**Setting the strain along [001] under uniaxial stress to hit a target effective hole mass for BaSrCl2F2 (Imma)**

To find the strain along [001] under uniaxial stress that gives BaSrCl2F2 (Imma) an effective hole mass of 1.638 mₑ (within 0.007 mₑ), I ran VASP with r2SCAN at several settings. Keep in mind that the settings are limited to -0.75, 0, +0.75 and +1.5 %.

The starting point was 0 %, which gave 1.684 mₑ.

That is too high. One run doesn't tell which way to go, so I ran a second one at +1.5 %. It gave 1.785 mₑ.

A straight line through the last two runs reaches the target at about −0.68 %. The nearest available setting is −0.75 %. It gave 1.643 mₑ.

This lies within the tolerance of the target. The search took three runs.